Finding the pressure at which PdPtSi2 (Pmn2_1) reaches a target lattice parameter c

Using MACE-MPA-0 in MACE, we searched for the pressure at which the lattice parameter c of PdPtSi2 (Pmn2_1) equalled 6.10 Å within 0.01 Å. Only 0, 3, 6 and 12 GPa were open to calculation, so the answer had to be chosen from among these values.

At 3 GPa, the first calculation gave 6.14 Å. At this stage the value was too high. It is known that pressure usually shortens the lattice parameters. The search therefore continued with 12 GPa, and the result was 6.10 Å. With the result inside the tolerance around the target of 6.10 Å, the search finished after two runs.